Which of 11 crystals of three elements has an effective electron mass of 0.68 mₑ, to within 0.06 mₑ? To answer this, the effective electron mass is calculated candidate by candidate with PBE, using VASP 6.6.1. Earlier calculations provide the band gap for every candidate, and these values are collected in the table below.

```
candidate  structure  band gap (eV)
YAlO3         I4/mcm            3.7
TaNbS5            Cm            0.6
Na3VO4         I-42m            3.8
In3BP4         P-43m            0.5
ZnCr2O4     I4_1/amd            1.4
ZnPtO3          Cmcm            1.1
Na4BrF3        Pm-3m            5.0
CdHg5Te6          C2            0.6
MnCO3           R-3c            2.4
SnPbCl4         R-3m            3.0
SrMg2Bi2       P-3m1            0.4
```

Earlier results for crystals of three elements show that those with a larger band gap mostly also have a larger effective electron mass, and this guides the choice of the next candidate. We begin with SnPbCl4, and the calculation gives 0.51 mₑ. The result is below the target, so we continue with YAlO3, a candidate with a larger band gap (3.7 eV), and obtain 0.65 mₑ. With this value inside the tolerance, the crystal sought has been found, and the search ends after two runs.